Suppose we need an elastic constant C33 of 80 GPa, within 10 GPa, and have 8 crystals of space group P312 to choose from. Using SevenNet-0 in SevenNet 0.13.0, we calculate the elastic constant C33 of one candidate after another. Each candidate's formation energy is known from earlier calculations and is shown below.

```
candidate,formation energy (eV/atom)
V6CN2,-0.847
Nb6CN2,-0.743
InAg5AsO6,-0.674
KAuSeO6,-0.559
Ta6CN2,-0.826
ScAlCu2O4,-2.227
ScInCu2O4,-1.788
SrGeTeSe6,-0.398
```

Among crystals of space group P312, a higher formation energy mostly goes with a lower elastic constant C33, according to earlier results. This helps us choose. The calculation for ScAlCu2O4, the first candidate, gives 432 GPa. To come down, we choose SrGeTeSe6, whose formation energy is higher, at -0.398 eV/atom. Its result is 32 GPa. A straight line through the last two results puts the target at a formation energy of about -0.617 eV/atom. Of the crystals left, InAg5AsO6 (-0.674 eV/atom) comes nearest, and it gives 197 GPa. From the last two results, a linear estimate gives a formation energy of about -0.478 eV/atom. We take KAuSeO6, the nearest remaining crystal at -0.559 eV/atom, and get 47 GPa. After four runs, we stop. The results and the search rule point to a formation energy between -0.674 eV/atom and -0.559 eV/atom for the wanted crystal. No candidate left untried has a value there. The nearest we found was 47 GPa, for KAuSeO6.